We seek the share of Al replaced by Ga at which LiAlO2 (P3m1) has a mean nearest-neighbour distance of 1.772 Å, within 0.004 Å. The answer comes from PBE+D4 calculations in CP2K. Only the settings 0, 33.3, 66.7 and 100 % are available for runs.

The search begins at 66.7 %, with a result of 1.805 Å. The value is too high. A single run gives no direction, so we try 33.3 %. The result is 1.788 Å. A linear estimate from the last two runs points to about 2 %. We run the closest setting, 0 %, and get 1.773 Å. This is within the tolerance, and the search ends.